The search looks for the thickness of a film with (11-20) faces that brings the minimum direct gap of Li4CdP2 (R-3m) to 0.96 eV within 0.02 eV, using PBE+D3(BJ) calculations in GPAW. The structures were relaxed beforehand with PBE. Each run must use one of the following settings: 4.4, 6.6, 8.7 and 10.9 Å.

The search starts at 8.7 Å with a result of 1.04 eV.

To find the direction from a result that is too high, a second run is made at 10.9 Å, giving 0.97 eV.

This meets the target 0.96 eV within the tolerance. The search ends here, after two runs.